# Finding the thickness of a film with (10-10) faces that gives NiPdSi (P-62m) a chosen density of states near the Fermi level

The question here is at which thickness of a film with (10-10) faces the density of states near the Fermi level of NiPdSi (P-62m) reaches 0.416 states/eV per atom, to within 0.006 states/eV per atom. We answer it with PBE calculations in the unnamed plane-wave code. The set of possible runs is fixed: 5.3, 10.6, 15.9 and 21.2 Å.

We start at 15.9 Å, which gives 0.314 states/eV per atom.

Too low, then, and with one run there is no telling which direction helps. A run at 10.6 Å follows and yields 0.344 states/eV per atom.

Right direction, not far enough: the next run goes on to 5.3 Å and gives 0.416 states/eV per atom.

That is close enough to the target of 0.416 states/eV per atom, and the search stops after three runs.